This search concerns TaSe2 (CdI2 type). We want its maximum zone-centre phonon frequency without LO shift to come to 270.6 cm⁻¹, within 0.9 cm⁻¹, by choosing the biaxial strain in the (0001) plane. Each setting is calculated with rev-vdW-DF2 in VASP 6.6.1. Settings in between cannot be run. The allowed settings are -2, -1, 0, +1 and +2 %.

The first run is at 0 %. It gives 261.8 cm⁻¹.

This value is too low. One run does not show which way to go. So we make a second run at −2 %. It gives 270.4 cm⁻¹. The value lies within the tolerance. We stop after two runs.